Among 11 crystals of space group Cm, we look for a mean nearest-neighbour distance of 2.519 Å, allowing 0.030 Å. Candidates are calculated one after another with PBEsol in VASP 6.6.1. The table below gives the known mean atomic mass of every candidate.

| candidate | mean atomic mass (u) |
|---|---|
| Cd2Cu2SeS3 | 65.88 |
| AlIn4SbAs4 | 90.77 |
| Zn4TeS3 | 60.66 |
| ZrHfW2N4O4 | 63.12 |
| Al5As4P | 46.56 |
| Zn3CdTeSeS2 | 72.41 |
| AlGa3Sb4 | 90.40 |
| Ga2Sb2As3P | 79.84 |
| MgCu7O8 | 37.32 |
| Zn5CdTe6 | 100.41 |
| Ta3AlCo6Ir2 | 108.99 |

Among crystals of space group Cm, a higher mean atomic mass has mostly gone with a larger mean nearest-neighbour distance in earlier results. We use this to pick candidates. The first candidate is AlIn4SbAs4, with a mean nearest-neighbour distance of 2.585 Å. The value is above the target. The next candidate should have a lower mean atomic mass. Ga2Sb2As3P has 79.84 u, and it gives 2.507 Å. This crystal fits the search, and no further candidates need to be checked.